Our task is to find the pressure at which ZrCo2Si2 (I4/mmm) has an elastic constant C13 of 157.7 GPa, within 4.0 GPa. We shall do this by running PET-OMAD-S calculations in UPET. We are limited to a fixed set of settings here, namely 0, 5, 10, 15 and 20 GPa, so no other values can be chosen.

The first run, at 0 GPa, gives 119.3 GPa. Our first run sat at one end of the range of settings, and the value it gave was too low. The only way forward is towards the other end, so we try 10 GPa next and obtain 157.0 GPa. The result is close enough to the target value of 157.7 GPa, so no further runs are needed.